This section determines the share of N replaced by C at which Zr3HfN4 (Cmmm) has a lattice parameter b of 9.312 Å, within 0.010 Å, using optB88-vdW in CP2K. Calculations can only be run at 0, 25, 50, 75 and 100 %.

Starting at 100 %, the calculation yields 9.367 Å. Because the opening run already used the outermost setting and came out too high, the search could move in one direction only. The next run used 50 %, with the result 9.248 Å. From a linear estimate through the last two runs, the target lies at about 77 %. The closest setting, 75 %, gives 9.314 Å. Since the result falls within the tolerance of the target, the search ends.